# Finding the pressure that gives SnTe (Pnma) a chosen lattice parameter a

The task is to find the pressure at which SnTe (Pnma) has a lattice parameter a of 11.86 Å, within 0.02 Å. The calculations are carried out with rev-vdW-DF2 in VASP 6.6.1. The set of available settings is limited to 0, 1, 2, 3 and 4 GPa.

At 0 GPa, the first calculation gives 12.27 Å. At this stage the value is too high. We know that pressure usually shortens the lattice parameters, so we move to 2 GPa and obtain 12.02 Å.

From a straight line through the two most recent points, the target lies near 3.3 GPa. At 3 GPa, the nearest available setting, the result is 11.92 Å. A linear estimate from the last two runs puts the target at about 3.6 GPa. The nearest setting we can use is 4 GPa, giving 11.85 Å. As this falls within the tolerance, we stop the search, having made four runs in total.